Finding the right biaxial strain in the (0001) plane for a chosen volume per atom in Ge11Pb5 (P3m1)

The question here is which biaxial strain in the (0001) plane brings the volume per atom of Ge11Pb5 (P3m1) to 28.70 Å³, within 0.07 Å³. We answer it with r2SCAN calculations in VASP. Runs are possible at 0, +1, +2 and +3 %, and at no other settings.

To begin with, a run at 0 % gives 28.27 Å³.

Physics gives a clear hint here, since stretching a crystal usually gives it more volume. As the value so far is too low, the next step is +1 %, which yields 28.71 Å³. This meets the target of 28.70 Å³ within the tolerance, so no further runs are needed. In all, the search took two runs.